The mean nearest-neighbour distance of Al7As2P3N2 (Cm) is to be brought to 2.1544 Å (tolerance 0.0020 Å) by varying the pressure. Each run uses PET-MAD-S 1.6+D3(BJ) in UPET. Available settings for the runs: 0, 1.5, 3 and 6 GPa. No other values can be run.

Initial setting 6 GPa. Result: 2.1309 Å. With the value too low, 1.5 GPa is taken next, since pressure usually brings the atoms closer together. Obtained: 2.1548 Å.

The target was 2.1544 Å, and this result is within tolerance. Done. Interpolation between runs puts exactly 2.1544 Å at about 1.58 GPa.